Screening crystals that contain aluminium for a chosen band gap

I look among 12 crystals that contain aluminium for one with a band gap of 3.413 eV, to within 0.100 eV. Each candidate is calculated in turn with LDA in CP2K 2026.2. The geometries come from an earlier relaxation with PBE. For all candidates the mean atomic mass is known beforehand, as listed here:

```json
[
  {"candidate": "Al7GaN8", "structure": "P3m1", "mean atomic mass (u)": 23.2},
  {"candidate": "AlHO2", "structure": "Pnma", "mean atomic mass (u)": 15.0},
  {"candidate": "Al2In3As2P3", "structure": "R3m", "mean atomic mass (u)": 64.1},
  {"candidate": "Al3Ga3Fe2", "structure": "P2/m", "mean atomic mass (u)": 50.2},
  {"candidate": "Al3SbAs2", "structure": "Imm2", "mean atomic mass (u)": 58.8},
  {"candidate": "Al3SbAsP", "structure": "P3m1", "mean atomic mass (u)": 51.4},
  {"candidate": "YAlIn2N4", "structure": "I-4m2", "mean atomic mass (u)": 50.2},
  {"candidate": "AlGaO3", "structure": "R32", "mean atomic mass (u)": 28.9},
  {"candidate": "AlGaInBSb4", "structure": "Cm", "mean atomic mass (u)": 88.7},
  {"candidate": "Mn2Al5", "structure": "P4/mbm", "mean atomic mass (u)": 35.0},
  {"candidate": "AlGa2N3", "structure": "P6_3mc", "mean atomic mass (u)": 34.7},
  {"candidate": "Ti3Al2Ga", "structure": "P2/m", "mean atomic mass (u)": 44.5}
]
```

Earlier results for crystals that contain aluminium show that those with a higher mean atomic mass mostly have a smaller band gap. I use this to choose the next candidate. I begin with Mn2Al5 and get 0.000 eV. Too low, so next a crystal with a lower mean atomic mass: AlHO2, at 15.0 u. It gives 5.423 eV. Taking the last two results as a straight line, the target lies at a mean atomic mass near 22.4 u, so I calculate Al7GaN8 (23.2 u) next: 3.403 eV. This is the crystal sought. Search finished after three runs.